A crystal with a set density among crystals that contain molybdenum

Search among 9 crystals that contain molybdenum for a density of 19.64 g/cm³ within 0.30 g/cm³, calculating one candidate at a time with PBEsol in VASP.

The candidates, with mean atomic mass as already known:

| candidate | structure | mean atomic mass (u) |
|---|---|---|
| Ti3Mo3Si2C4 | P3m1 | 44.6 |
| Ir3Mo | Cu3Au type | 168.2 |
| TaMoCN | P4/mmm | 75.7 |
| HfTi2MoO8 | C222 | 41.5 |
| WMoB8 | C2/m | 36.6 |
| W3Mo5N8 | P-6m2 | 71.5 |
| NbMo2 | CdI2 type | 94.9 |
| WMo3 | Fm-3m | 117.9 |
| ZrMo2N3 | Cmc2_1 | 54.2 |

Earlier results for crystals that contain molybdenum show that those with a higher mean atomic mass mostly have a higher density. This guides the choice. Run 1 is Ti3Mo3Si2C4, with density at 6.35 g/cm³. The value lies below the target, and a candidate with a higher mean atomic mass is taken: WMo3 (117.9 u), which gives 12.68 g/cm³. The result is too low, so Ir3Mo follows, its mean atomic mass higher at 168.2 u. Result 19.58 g/cm³. This crystal lies within tolerance of the target, and the search is complete.